Let's search 11 films that contain hafnium for one whose electron affinity comes to 4.105 eV, within 0.100 eV, calculating one candidate at a time with r2SCAN in the unnamed code. So we start from what earlier calculations give for the band gap of each candidate:

| candidate | crystal structure | film | band gap (eV) |
|---|---|---|---|
| Sr2HfSiO6(110) | Fm-3m | 10.9 Å | 1.8 |
| HfO2(100) | P4_2/nmc | 5.3 Å | 3.1 |
| HfTiNi2Sn2(110) | Pmn2_1 | 3.8 Å | 0.2 |
| ZrHf3O8(100) | Cmmm | 6.8 Å | 4.6 |
| SrHfO3(100) | Pnma | 11.6 Å | 4.2 |
| HfVO4(010) | Cmmm | 6.6 Å | 0.1 |
| HfGeO4(101) | I4_1/a | 4.4 Å | 4.1 |
| Ba2HfSe4(100) | I4/mmm | 7.7 Å | 1.1 |
| HfSnO4(110) | I4_1/amd | 9.6 Å | 2.6 |
| HfSiC2(11-20) | R3m | 9.8 Å | 1.0 |
| Hf2CN4(11-20) | P-3m1 | 3.5 Å | 1.9 |

Earlier results for films that contain hafnium show that those with a larger band gap mostly have a smaller electron affinity, so we use that to choose.

Starting with HfVO4(010), we get an electron affinity of 5.228 eV.

That is too high, so a crystal with a larger band gap comes next: Hf2CN4(11-20), with a band gap of 1.9 eV. It gives 3.069 eV.

A linear estimate from the last two results suggests a band gap of roughly 1.0 eV. The nearest remaining candidate is HfSiC2(11-20), with 1.0 eV, and it gives 2.777 eV.

So HfSiC2(11-20) is a step the wrong way, which tells us there's more to this than the band gap. To raise the value, HfTiNi2Sn2(110) was calculated next, its band gap being 0.2 eV and thus smaller. The result was 4.111 eV.

That matches 4.105 eV, so the search ends here after four runs.